The question is at which pressure the lattice parameter a of C (diamond) reaches 3.5447 Å, within 0.0009 Å. I answer it with GFN1-xTB calculations in tblite. Runs are available only at 0, 2, 4, 6 and 8 GPa.

The first run, at 2 GPa, gives 3.5401 Å. Status: the value is too low. From physics, pressure usually shortens the lattice parameters. I therefore ran 0 GPa next, which returned 3.5445 Å. That meets the target within tolerance. I ended the search after two runs.